Density of CdHg2Te3 (Imm2) as a function of biaxial strain in the (010) plane

For CdHg2Te3 (Imm2), we look for the biaxial strain in the (010) plane that brings the density to 7.57 g/cm³, to within 0.01 g/cm³, using Stillinger-Weber calculations in LAMMPS. The available settings are limited to -3, -2, -1 and 0 %.

The first run, at -1 %, gives 7.42 g/cm³. So far the result is too low, and stretching a crystal usually lowers its density. That points to -3 %, and the run there gives 7.58 g/cm³. That is within tolerance of the target, so the search stops here after two runs. For exactly 7.57 g/cm³, interpolating between the runs gives a setting of about -2.88 %.